A band gap of 0.82 eV, within 0.09 eV, is looked for among 9 crystals that contain copper. Candidates are calculated singly with HLE17 in VASP. All structures had been relaxed beforehand, with HSE06. Known values of mean atomic mass for all candidates are given in the following table.

| candidate | structure | mean atomic mass (u) |
|---|---|---|
| AlGaCu2Se4 | I-4 | 67.46 |
| CuScO2 | R-3m | 35.12 |
| YCuO2 | R-3m | 46.11 |
| AlCu2BS4 | I-4 | 36.64 |
| InCuO2 | R-3m | 52.59 |
| Cu2ZnSnS4 | I-4 | 54.93 |
| MnCu2SiS4 | Pmn2_1 | 42.29 |
| YSc2Cu3O6 | C2/m | 38.79 |
| ZnCdCu4Sn2S8 | C2 | 57.87 |

Previous calculations on crystals that contain copper mostly show a smaller band gap for those with a higher mean atomic mass. The search was guided accordingly.

First, AlCu2BS4 is tried, giving 3.11 eV. The result is above the target. ZnCdCu4Sn2S8, whose mean atomic mass is higher (57.87 u), is calculated next, and 0.86 eV is obtained. Since the result lies within the tolerance of the target, the search among the crystals is ended here, after two runs.